Selecting from crystals of space group I-4m2 by minimum direct gap

This search asks which of 9 crystals of space group I-4m2 has a minimum direct gap of 2.4 eV, within 0.1 eV. We calculate the minimum direct gap with LDA in GPAW, one candidate at a time. All structures use geometries that PBE relaxed beforehand.

The mean atomic mass is available in advance for every candidate and appears in the table below.

```
candidate,mean atomic mass (u)
ScNbSi2O8,26.8
Al2GaP3,36.1
YNbSi2O8,30.5
LaNbSi2O8,34.7
YGeSbS4,58.8
HfTiO4,48.4
HfSi2GeO8,36.3
ZrHfSi2O8,37.8
MgCd2Se2S,73.2
```

In earlier results, crystals of space group I-4m2 whose mean atomic mass is higher mostly show a minimum direct gap that is smaller. The choice of candidates relies on this.

1. First, we calculate ScNbSi2O8 and obtain 3.0 eV.
2. That is too high, so the next candidate has a higher mean atomic mass: LaNbSi2O8, at 34.7 u. It gives 2.3 eV.

This is the crystal the search looks for, so the search stops.